This section determines the strain along [0001] under uniaxial stress for which Mo2Te3Se (P3m1) has a uniaxial stress of 0.78 GPa, with a tolerance of 0.10 GPa. The calculations were done with the unnamed plane-wave code at the rVV10 level. Only the settings -2, -1, +1 and +2 % can be run.

At +1 %, the calculated value is 0.45 GPa. Given that the present value is too low and that more stretching needs more tensile stress, the appropriate next setting is +2 %. It gives 0.84 GPa.

This meets the target of 0.78 GPa within the tolerance, and the search stops here. For exactly 0.78 GPa, interpolation between the runs gives a setting of about +1.85 %.